At what biaxial strain in the (001) plane does GeSn (I-4m2) reach a density of 5.333 g/cm³, within 0.006 g/cm³? I addressed this with a series of PET-MAD-S 1.6 calculations in UPET. Calculations can be carried out only at the following settings: 0, +0.8, +1.6 and +2.4 %.

I began at 0 % and obtained 5.461 g/cm³.

The value obtained so far was too high. Since stretching a crystal usually lowers its density, I chose +1.6 % as the next setting, which gave 5.376 g/cm³.

The last two runs, joined by a straight line, point to about +2.41 %. At +2.4 %, the closest available setting, I obtained 5.334 g/cm³.

The result agrees with the target within the tolerance, and the search was complete after three runs.